We looked for the pressure at which the lattice parameter b of Cu3Sn (Pmmn) comes to 5.39 Å, give or take 0.01 Å. All runs were done with MACE-MPA-0 in MACE 0.3.16. Keep in mind that results exist only at 0, 3, 6 and 9 GPa.

At 6 GPa, the first result is 5.42 Å.

The value so far is too high. Since pressure usually shortens the lattice parameters, the next setting to try is 9 GPa, which gives 5.39 Å.

That counts as a match for the target, and the search ends here after two runs.